Goal: a Debye temperature of 414 K, within 20 K, among 13 crystals that contain magnesium. Candidates are calculated singly with PET-MAD-S 1.6 in UPET.

From earlier calculations, the candidates have the following volumes per atom:

<table>
<tr><th>candidate</th><th>structure</th><th>volume per atom (Å³)</th></tr>
<tr><td>K2Mg2SbP</td><td>P4mm</td><td>28.2</td></tr>
<tr><td>Mg3SbAs</td><td>C2/m</td><td>23.7</td></tr>
<tr><td>Mg2InAgSe4</td><td>I-42m</td><td>27.1</td></tr>
<tr><td>MgGeO3</td><td>R-3</td><td>9.7</td></tr>
<tr><td>La4Mg3Zn</td><td>Im-3m</td><td>30.3</td></tr>
<tr><td>Mg4Si3GeN8</td><td>P1</td><td>10.9</td></tr>
<tr><td>Y3MgN</td><td>Pm-3m</td><td>23.1</td></tr>
<tr><td>MgZrAlIr</td><td>F-43m</td><td>16.8</td></tr>
<tr><td>MgAg</td><td>CsCl type</td><td>18.0</td></tr>
<tr><td>Mg2Cd4HgSe7</td><td>R3m</td><td>28.2</td></tr>
<tr><td>MgZnSnSe4</td><td>I-4</td><td>27.2</td></tr>
<tr><td>NaMgAs</td><td>P4/nmm</td><td>22.7</td></tr>
<tr><td>MgZr2Hf</td><td>Pmm2</td><td>22.5</td></tr>
</table>

Earlier results hold a useful trend for crystals that contain magnesium. Their Debye temperatures mostly fall as their volumes per atom rise, so a larger volume per atom points to a lower Debye temperature, and this guides the choice.

For the first candidate, Mg4Si3GeN8, the result is 818 K.

The value exceeds the target. A crystal with a larger volume per atom is next, Y3MgN with 23.1 Å³, and it gives 400 K.

That meets the tolerance. The search ends here after two runs.